This search looks for a maximum zone-centre phonon frequency without LO shift of 424.18 cm⁻¹, within 30.00 cm⁻¹, among 10 crystals that contain silicon. Each candidate is calculated in turn with vdW-DF-C09 in SIESTA. The mean atomic mass is already known for every candidate, as listed below.

| candidate | structure | mean atomic mass (u) |
|---|---|---|
| Si3Sn | P3m1 | 50.7 |
| HfPtSi | half-Heusler | 133.9 |
| ZnSiN2 | R3m | 30.4 |
| GeSiC2 | P-6m2 | 31.2 |
| Si2CO6 | C2 | 18.2 |
| CdMoSiO6 | P312 | 36.9 |
| Mg2Si | antifluorite | 25.6 |
| NiSi2 | fluorite | 38.3 |
| RuSi | CsCl type | 64.6 |
| SiGe | NiAs type | 50.4 |

Previous results on crystals that contain silicon indicate that the maximum zone-centre phonon frequency without LO shift is mostly lower where the mean atomic mass is higher. The search relies on this trend.

Our first candidate, SiGe (NiAs type), yields 243.74 cm⁻¹. This falls short of the target. The next candidate has a lower mean atomic mass. We choose GeSiC2, with 31.2 u, which yields 928.24 cm⁻¹. The result is too high. We therefore pick a crystal with a higher mean atomic mass: NiSi2, at 38.3 u. It gives 334.52 cm⁻¹. A straight line through the last two results puts the target at a mean atomic mass of about 37.2 u. Among the remaining candidates, CdMoSiO6 comes nearest, at 36.9 u. It gives 784.93 cm⁻¹. The search ends without a match. The results so far and the search rule place the wanted crystal at a mean atomic mass between 36.9 u and 38.3 u. No untried candidate has a mean atomic mass in that range. The closest result was that of NiSi2, at 334.52 cm⁻¹.